### Picking a candidate from crystals of space group R3m that contain phosphorus with a given minimum optical phonon frequency

To find which of 12 crystals of space group R3m that contain phosphorus has a minimum optical phonon frequency of 120 cm⁻¹ within 3 cm⁻¹, I calculated the minimum optical phonon frequency for one candidate at a time with PET-OMat-S+D3(BJ) in UPET.

Earlier calculations give the following volumes per atom for the candidates:

```
candidate,volume per atom (Å³)
AlInP2,22.76
GaInP2,22.85
AlIn3Sb3P,30.90
Al2PN,14.78
Ga4In3P7,22.45
BiPTe2Se,27.24
Mg2PI,28.94
Mg2PCl,24.16
GaBP2,15.56
Rb4CdAsP,40.71
K4CdAsP,36.01
Cs4CdAsP,45.82
```

For crystals of space group R3m that contain phosphorus, previous results suggest that the volume per atom and the minimum optical phonon frequency tend to move in opposite directions. So a candidate with a larger volume per atom is likely to have a lower minimum optical phonon frequency. The calculation for K4CdAsP, the first candidate, gives 41 cm⁻¹. We are below the target, so I chose GaBP2, which has a smaller volume per atom (15.56 Å³). The calculation gives 121 cm⁻¹. So this crystal is the one, found after two runs.